Which biaxial strain in its plane gives GaInSeS (single layer) a band gap of 1.721 eV, within 0.005 eV? This is determined with PBEsol in FLEUR. The crystal structures had been relaxed with r2SCAN before these calculations. Runs are possible only at the following settings: -0.75, 0, +0.75 and +1.5 %.

Starting at -0.75 % gives 1.794 eV. Run one, at the limit of the range, gave too high a value, which leaves the settings on one side. Of these, 0 % is next and yields 1.760 eV.

Taking the last two runs as a straight line, the target falls at about +0.86 %. The closest setting available, +0.75 %, yields 1.724 eV. The result is within the tolerance, and the search stops.